The question was at which pressure the maximum zone-centre phonon frequency without LO shift of ZnS (P6_3mc) reaches 364 cm⁻¹, within 1 cm⁻¹. We answered it with r2SCAN calculations in the unnamed plane-wave code. The possible settings were 0, 1.5, 3 and 4.5 GPa, and runs were restricted to these.

At 0 GPa, the first calculation gave 341 cm⁻¹. After the first run at the end of the range gave too low a value, the only settings left were on one side of it. We ran 3 GPa next. The result was 356 cm⁻¹. A straight line through the last two runs reached the target at about 4.6 GPa. The nearest available setting was 4.5 GPa, which gave 364 cm⁻¹. This was close enough to 364 cm⁻¹, which ended the search after three runs.